## Worked exercise: setting the effective electron mass of Al4Sb3As (I-42m) through the biaxial strain in the (001) plane

For Al4Sb3As (I-42m), the question was which biaxial strain in the (001) plane would bring the effective electron mass to 0.164 mₑ, within 0.004 mₑ. Runs with PBE+D3(BJ) in GPAW were made to settle it. All crystal structures had been relaxed beforehand with PBEsol. Runs could be carried out only at -2.4, 0, +1.2 and +2.4 %, so the search was restricted to these settings.

A first run was made at 0 %. It gave 0.179 mₑ. The value was too high. Since one run could not tell us the direction, we tried +2.4 % next and obtained 0.162 mₑ. The result was close enough to 0.164 mₑ, within the tolerance, and the search stopped here. An interpolation between the runs placed the exact value of 0.164 mₑ at about +2.12 %.